Calculations with PBE in GPAW 26.7.0 are used to find the share of Hf replaced by Ti at which ZrHf3O8 (I-42m) attains a lattice parameter a of 5.02 Å, to within 0.01 Å. Runs can be carried out at 0, 33.3, 66.7 and 100 %, and at no other setting.

The opening run is made at 33.3 % and gives 5.06 Å. To learn which way to move from a value above the target, a second calculation is carried out at 100 %. It gives 4.88 Å. With the target bracketed by 33.3 % and 100 %, the search continues at 66.7 %, where the result is 4.99 Å. No available setting meets the target within the tolerance. The target of 5.02 Å lies between the results for the neighbouring settings 33.3 % and 66.7 %, but neither result is close enough. The nearest is 66.7 %, with 4.99 Å, and a linear interpolation between the two reaches the target at about 52 %.